MoSeS (single layer): which biaxial strain in its plane gives a mean nearest-neighbour distance of 2.4565 Å, to within 0.0008 Å? Calculations with r2SCAN in VASP should answer this. Possible settings for the runs: 0, +0.5, +1 and +2 % only.

Run 1, at 0 %, gives 2.4512 Å. The result is too low, and stretching a crystal usually moves its atoms apart. Moved to +0.5 % accordingly, which gives 2.4550 Å. Not there yet, though the trend is right. The run at +1 % gives 2.4589 Å. The target of 2.4565 Å lies between the results of the neighbouring settings +0.5 % and +1 %. Both fall outside tolerance, so the search stops here. +0.5 % is the nearer, at 2.4550 Å. A straight line between them meets the target at roughly +0.69 %.